Objective: the strain along [1-100] under uniaxial stress at which MoN (WC type) has a density of 9.080 g/cm³, to within 0.010 g/cm³. Method: r2SCAN as implemented in VASP 6.6.1. Calculations are available only at the following settings: -2, -1, 0, +1 and +2 %.

The first run, at -2 %, gives 9.126 g/cm³. The result so far is too high. Given that stretching a crystal usually lowers its density, -1 % is chosen next and yields 9.076 g/cm³. This lies within the tolerance, and the search ends. Interpolating between the calculated points, 9.080 g/cm³ is reached at about -1.08 %.